Which biaxial strain in the (111) plane gives GeFe2O4 (spinel) the wanted volume per atom

To find the biaxial strain in the (111) plane that gives GeFe2O4 (spinel) a volume per atom of 10.490 Å³ within 0.008 Å³, I ran PBEsol calculations in Quantum ESPRESSO 7.5. Runs are possible only at -0.75, 0, +0.75 and +1.5 %.

The first setting is 0 %. The result is 10.375 Å³. The value so far is too low. Since stretching a crystal usually gives it more volume, the next run was +1.5 %, which gave 10.491 Å³. This lies within the tolerance of the target, which ends the search. By interpolation, the exact target of 10.490 Å³ lies at about +1.487 %.